## Search over strain along [001] under uniaxial stress for a target Fermi velocity of MgIn (P4/mmm)

This section finds the strain along [001] under uniaxial stress giving MgIn (P4/mmm) a Fermi velocity of 13.45 ×10⁵ m/s, within 0.01 ×10⁵ m/s, using LAK calculations in VASP 6.6.1. The permitted settings are -1.5, -1, -0.5 and 0 %. No other values can be requested.

A first calculation at 0 % gives 13.36 ×10⁵ m/s.

After the first run, at a boundary setting, the value fell short of the target. The search continues on the one remaining side with -0.5 %, which yields 13.45 ×10⁵ m/s. The result matches 13.45 ×10⁵ m/s within the tolerance. The search ends after two runs.